### Screening of crystals of space group R3 that contain platinum for a target elastic constant C11

We sought, among 10 crystals of space group R3 that contain platinum, a crystal with an elastic constant C11 of 267.8 GPa, within 8.0 GPa. The elastic constant C11 was calculated for one candidate at a time with MACE-MPA-0 in MACE. The formation energy of each candidate, as known from earlier calculations, is listed in the table below.

| candidate | formation energy (eV/atom) |
|---|---|
| Pd3PtSi4 | −0.420 |
| Pt4SbAs7 | −0.495 |
| Al4CuPt3 | −0.872 |
| Ni4PtSi3 | −0.450 |
| Al4Ni3Pt | −0.731 |
| In4Ni3Pt | −0.148 |
| Co3PtSi4 | −0.522 |
| Al4Pt3Rh | −1.053 |
| Co6NiPtSi8 | −0.547 |
| Al3Pd3PtGe | −0.827 |

Among crystals of space group R3 that contain platinum, a higher formation energy has in earlier results mostly gone with a lower elastic constant C11. The selection of candidates was guided accordingly. We began with Pd3PtSi4, obtaining an elastic constant C11 of 133.4 GPa. Being below the target, this result points to a lower formation energy. Al4CuPt3, with −0.872 eV/atom, was therefore calculated next and gives 266.6 GPa. This is the crystal sought, identified after two runs.